Using LAMMPS with rigid-ion Morse, we search for the thickness of a film with (100) faces at which the mean nearest-neighbour distance of GeO2 (P4_2/mnm) equals 1.8005 Å, allowing 0.0030 Å. Runs can be performed at 4.4, 6.6, 8.8 and 11.1 Å, but not at any intermediate setting.

We start at 11.1 Å, which gives 1.8332 Å. A value that is too high at an end setting leaves only one direction open. Moving that way, we try 6.6 Å next and find 1.7992 Å. This is within the tolerance, so the search ends here after two runs.